The search covers 12 elemental crystals, with a target elastic constant C44 of 246 GPa and a tolerance of 5 GPa. The elastic constant C44 of one candidate at a time is calculated with PET-OMAD-S in UPET.

Previously calculated values of mean nearest-neighbour distance are as follows.

```json
[
  {"candidate": "Fe (fcc)", "mean nearest-neighbour distance (Å)": 2.41},
  {"candidate": "Bi (bcc)", "mean nearest-neighbour distance (Å)": 3.39},
  {"candidate": "Sr (hcp)", "mean nearest-neighbour distance (Å)": 4.19},
  {"candidate": "Tc (fcc)", "mean nearest-neighbour distance (Å)": 2.71},
  {"candidate": "Sn (P6/mmm)", "mean nearest-neighbour distance (Å)": 3.01},
  {"candidate": "Nb (bcc)", "mean nearest-neighbour distance (Å)": 2.84},
  {"candidate": "Pb (fcc)", "mean nearest-neighbour distance (Å)": 3.49},
  {"candidate": "Tc (hcp)", "mean nearest-neighbour distance (Å)": 2.69},
  {"candidate": "In (I4/mmm)", "mean nearest-neighbour distance (Å)": 3.23},
  {"candidate": "Sn (R-3)", "mean nearest-neighbour distance (Å)": 2.86},
  {"candidate": "Sc (hcp)", "mean nearest-neighbour distance (Å)": 3.17},
  {"candidate": "S (Pm-3m)", "mean nearest-neighbour distance (Å)": 2.53}
]
```

As a guide, earlier data on elemental crystals show that the elastic constant C44 is mostly lower for those whose mean nearest-neighbour distance is larger.

The first candidate is Pb, with a calculated elastic constant C44 of 13 GPa. Since the value falls short of the target, a crystal with a smaller mean nearest-neighbour distance is chosen next. This is Fe, at 2.41 Å, which gives 243 GPa. This matches the target within the tolerance, so this crystal is the one sought.